Which of 10 crystals that contain oxygen attains a minimum direct gap of 2.21 eV, within a tolerance of 0.06 eV? Candidates are calculated in turn, at the PBE+U level in VASP. Before these calculations, the structures were relaxed using r2SCAN.

The candidates, together with their mean atomic mass, already known, are set out below.

| candidate | mean atomic mass (u) |
|---|---|
| Zr3SnPb2O9 (P-3m1) | 63.4 |
| CaZnO2 (I4_1/amd) | 34.4 |
| BaTi2PbO6 (P4/mmm) | 53.6 |
| Mg3Zn2O5 (C2/m) | 28.4 |
| Ba2SrTi3O9 (Pmm2) | 43.3 |
| Ti3SnPb2O9 (P-3m1) | 54.7 |
| MgZnO2 (I4_1/amd) | 30.4 |
| LaHfNO2 (Pmma) | 72.7 |
| Hf3SnPb2O9 (P-3m1) | 80.8 |
| SrCaSn2O6 (P4/mmm) | 46.1 |

The choice is guided by earlier results for crystals that contain oxygen, in which the minimum direct gap is mostly smaller where the mean atomic mass is higher.

1. The calculation for BaTi2PbO6, the first candidate, yields 2.50 eV.
2. The next candidate, Zr3SnPb2O9, has a higher mean atomic mass, namely 63.4 u, since the last result was too high. Its value is 2.25 eV.

This is the crystal that was sought, and the search ends after two runs.